Screening crystals that contain sodium for a target minimum direct gap

The goal was to identify which of 13 crystals that contain sodium has a minimum direct gap of 2.1 eV to within 0.1 eV. For this purpose, the minimum direct gap was calculated with PBE in VASP 6.6.1, one candidate after another.

Earlier calculations provide the volume per atom for each candidate, and these values are collected in the following table.

```
candidate   structure  volume per atom (Å³)
Na3CuI4         P-43m                40.572
NaLaSO         P4/nmm                20.134
Na3P         P6_3/mmc                23.559
NaSi         I4_1/acd                32.122
NaLaZr2O6        Imm2                13.765
NaZrTiBiO6         Cm                16.588
Na2CO3           C2/m                11.971
Na5Br4Cl       I4/mmm                26.656
Na2ScPCO7      P2_1/m                13.800
KNa2Se3          Amm2                29.825
K4NaAgCl6        Cmmm                29.221
NaHf2BiO6        P4mm                14.256
Na2S             Pnma                21.637
```

Since earlier results for crystals that contain sodium show that a smaller minimum direct gap is mostly found where the volume per atom is larger, the search was directed accordingly.

For the first candidate, KNa2Se3, we obtain a minimum direct gap of 0.9 eV. As the value lies below the target, the search continued with Na2S, which has a smaller volume per atom of 21.637 Å³ and gives 2.2 eV. The crystal thus meets the target of 2.1 eV within the tolerance and is the one the search was aimed at.